A target mean nearest-neighbour distance among crystals of space group P31m

To find which of 12 crystals of space group P31m has a mean nearest-neighbour distance of 2.542 Å within 0.030 Å, we run PET-OMat-S calculations in UPET, one candidate at a time. Each candidate's mean atomic mass is known in advance, as the following table shows.

| candidate | mean atomic mass (u) |
|---|---|
| FeCoNiPd | 70.0 |
| Ca6As3Br2Cl | 55.0 |
| Sc3AlIn2N6 | 39.6 |
| Si6GeSn5 | 69.6 |
| Si3Ge6SnPb2 | 87.8 |
| Pb6Te3SeS2 | 147.4 |
| AlGa2In3Sb3As3 | 91.7 |
| Al3GaB2As6 | 51.8 |
| Ga3B2SbAs3N3 | 51.6 |
| Al3GaB2Sb6 | 75.2 |
| Al3GaB2P6 | 29.8 |
| Cd2BiAsTe6 | 127.4 |

Looking at earlier results for crystals of space group P31m, a higher mean atomic mass usually comes with a larger mean nearest-neighbour distance. The search makes use of this.

1. The search opens with Pb6Te3SeS2, and its mean nearest-neighbour distance is 2.947 Å.
2. That is too high, so we turn to a crystal with a lower mean atomic mass: AlGa2In3Sb3As3, whose mean atomic mass is 91.7 u. It gives 2.651 Å.
3. A linear estimate from the last two results points to a mean atomic mass near 71.2 u. The nearest remaining candidate is FeCoNiPd, at 70.0 u, which yields 2.545 Å.

This crystal fits the target of 2.542 Å, which ends the search.